Searching over the biaxial strain in the (001) plane for a target density in InPtRuSb (Cm)

Our question concerns InPtRuSb (Cm): for which biaxial strain in the (001) plane is its density equal to 11.22 g/cm³, within a tolerance of 0.02 g/cm³? We answer it by calculation, using SevenNet 0.13.0 with SevenNet-l3i5. Only the settings -1.2, 0, +1.2 and +2.4 % are available for the calculations.

We begin at 0 % and obtain 11.26 g/cm³. Our result is too high, and we use what is known to decide the next step. As stretching a crystal usually lowers its density, the appropriate setting is +1.2 %. With it we obtain 11.15 g/cm³. No available setting gives a result within the tolerance. The neighbouring settings 0 % and +1.2 % give results on either side of the target of 11.22 g/cm³, yet both miss it. Of these, 0 % comes closest, with 11.26 g/cm³. Interpolating linearly between them, we would expect the target at about +0.4 %.